The task is to find which of 13 crystals that contain antimony has a band gap of 0.240 eV, to within 0.040 eV. Calculations with PBE in GPAW 26.7.0 give the band gap of one candidate at a time. All calculations start from structures that PBEsol had already relaxed. The known mean atomic mass of the candidates is collected in the following table.

| candidate | mean atomic mass (u) |
|---|---|
| NbPb2SbO6 (Pmm2) | 72.5 |
| LaIn2SbO6 (P-3m1) | 58.6 |
| Al5SbP4 (I-4) | 38.1 |
| ScGeSbTe4 (P2) | 107.1 |
| Al5InSb6 (Pmm2) | 81.7 |
| LiSbTe2 (P-3m1) | 96.0 |
| Ga3In3Sb2N4 (P3m1) | 71.1 |
| GeSnSb4Te8 (Cm) | 121.4 |
| ScFeSb2O6 (R3m) | 44.0 |
| Al3Ga2Sb2As3 (Cm) | 68.9 |
| AlIn2Sb2P (I-4m2) | 88.5 |
| AlIn2Sb3 (P3m1) | 103.7 |
| SbO2 (fluorite) | 51.3 |

Earlier results for crystals that contain antimony show that those with a higher mean atomic mass mostly have a smaller band gap, and this guides the choice of the next candidate.

1. For the first candidate, NbPb2SbO6, the calculation gives 0.687 eV.
2. To bring the result down, the next candidate is LiSbTe2, whose mean atomic mass of 96.0 u is higher. It gives 0.591 eV.
3. The value lies above the target, and GeSnSb4Te8, with a higher mean atomic mass of 121.4 u, comes next. The calculation yields 0.000 eV.
4. The linear estimate from the two latest results points to a mean atomic mass near 111.1 u. The closest remaining candidate is ScGeSbTe4, at 107.1 u, which yields 0.000 eV.
5. Too low, so we pick a crystal with a lower mean atomic mass. The choice is AlIn2Sb3, at 103.7 u, which gives 0.213 eV.

This crystal fits the target of 0.240 eV, and the search concludes after five runs in total.